Which share of Ga replaced by In gives GaP (zinc blende) a mean nearest-neighbour distance of 2.5418 Å, within 0.0090 Å? We find out by calculation with PBEsol in Quantum ESPRESSO. Only the settings 0, 25, 50, 75 and 100 % are open to us.

The first run, at 75 %, gives 2.4419 Å. The value lies below the target. One point does not fix the direction. So we try 25 % next, which gives 2.3877 Å. The last step made things worse. Going to 100 % instead, on the other side, gives 2.5434 Å. That result is close enough to the target of 2.5418 Å. The search stops here.